Adjusting shear strain between [100] and [001] to reach a target band gap for SiO2 (I-42d)

The question is which shear strain between [100] and [001] brings the band gap of SiO2 (I-42d) to 8.33 eV, within 0.01 eV. It is answered by revPBE0 calculations carried out with VASP. Runs are available at 0, +2.25, +4.5 and +6.75 % and at no intermediate or further settings.

The first calculation is done at 0 % and gives 8.45 eV.

With the first run at the edge of the range giving too high a value, the search could only move in one direction. +4.5 % was therefore used next and gave 8.33 eV. This is within the tolerance, so the search ends after two runs.